### MnIr (P4/mmm): mean nearest-neighbour distance controlled by shear strain between [110] and [001]

For MnIr (P4/mmm), the shear strain between [110] and [001] is sought at which the mean nearest-neighbour distance comes to 2.610 Å (within 0.002 Å). The runs use BEEF-vdW in VASP. Only the settings 0, +1.2, +2.4 and +3.6 % are available for runs.

Starting at 0 %, the result is 2.642 Å. With the first run at the edge of the range already too high, the remaining candidates all lie on one side. The next is +2.4 %, with 2.610 Å. The target is met at +2.4 % (2.610 Å) after two runs.